# Matching a target minimum direct gap within crystals of space group C2/m

Question: which of 13 crystals of space group C2/m reaches a minimum direct gap of 3.510 eV, within 0.100 eV? I answer it one calculation at a time, with PBEsol in SIESTA. The geometries come from an earlier PBE relaxation. The mean atomic mass of each candidate is already known:

```
candidate   mean atomic mass (u)
HfPt2SnS8                  78.65
Mg2ZnO3                    27.00
Ba2YCu5S6                  62.40
YAl3O6                     26.58
ScIn3Cu4O8                 48.22
Ga2O3                      37.49
TaAlO4                     45.32
Zn2As2O7                   35.69
In2Si2O7                   36.16
ZrTiO4                     33.85
Ba2LaNbO6                  60.25
HfTiO4                     48.39
Sc2AlInN4                  35.97
```

Earlier results for crystals of space group C2/m show that those with a higher mean atomic mass mostly have a smaller minimum direct gap. I use this to choose candidates.

I begin with Sc2AlInN4 and get a minimum direct gap of 1.796 eV. That is below the target. Next is YAl3O6, with a lower mean atomic mass of 26.58 u. Result: 4.338 eV. Linear estimate: the target lies near a mean atomic mass of 29.64 u. The closest remaining candidate is Mg2ZnO3 (27.00 u), which gives 3.057 eV. I made three runs in total and found nothing. Judging by those results and the search rule, the wanted mean atomic mass lies between 26.58 u and 27.00 u. I have no untried candidate there. The closest I got was 3.057 eV, for Mg2ZnO3.